Runs with PBEsol in the unnamed plane-wave code are used to find the pressure at which In2Ag (I4/mcm) reaches a basal-plane phonon-limited resistivity at 300 K of 7.82 μΩ cm. A deviation of up to 0.10 μΩ cm is accepted. Calculations are available only at 0, 1, 2 and 4 GPa.

The starting point is 1 GPa. There the value is 9.15 μΩ cm. This value is too high. One run does not show which way to go. A second run is therefore made at 4 GPa. It gives 7.80 μΩ cm.

The target of 7.82 μΩ cm is reached within the tolerance. The search ends after two runs. The runs interpolate to about 3.96 GPa for a value of exactly 7.82 μΩ cm.